# Which of the point defects in crystals that contain silicon has the desired substitution energy?

Among 10 point defects in crystals that contain silicon, the search is for a crystal with a substitution energy of 3.1 eV, allowing 0.2 eV. Each candidate's substitution energy is computed in turn with PBEsol in VASP.

For each candidate, the distance to the site's neighbours is already known from previous calculations:

```
candidate,crystal structure,defect,mean distance to neighbours (Å)
LaCeFe2Si2,P4mm,"Sr-doped, cell of 24 atoms",3.1831
MnCo2Si,Heusler,"Ga-doped, cell of 32 atoms",2.4885
Al2SiO5,Pnnm,"Ga-doped, cell of 32 atoms",2.0000
TiSiO4,P321,"B-doped, cell of 36 atoms",1.4558
NiSi2,fluorite,"Pt-doped, cell of 24 atoms",2.4476
LuNbSi2O8,I-4m2,"Fe-doped, cell of 36 atoms",1.7221
SrAl2Si2,P-3m1,"Cd-doped, cell of 30 atoms",2.6469
NiCuSi,half-Heusler,"Au-doped, cell of 24 atoms",2.4230
CoSi2,fluorite,"Sb-doped, cell of 24 atoms",2.3995
HfTi3Si8,Amm2,"Ga-doped, cell of 36 atoms",2.5397
```

For point defects in crystals that contain silicon, earlier work suggests a general tendency: where the distance to the site's neighbours is larger, the substitution energy is mostly lower. The search makes use of this.

The first calculation, for Cd-doped SrAl2Si2, yields 0.6 eV.

With the value below the target, Ga-doped Al2SiO5 is chosen for its smaller distance to the site's neighbours of 2.0000 Å. Its result is 3.1 eV.

That matches the target of 3.1 eV, so this crystal is the one being looked for.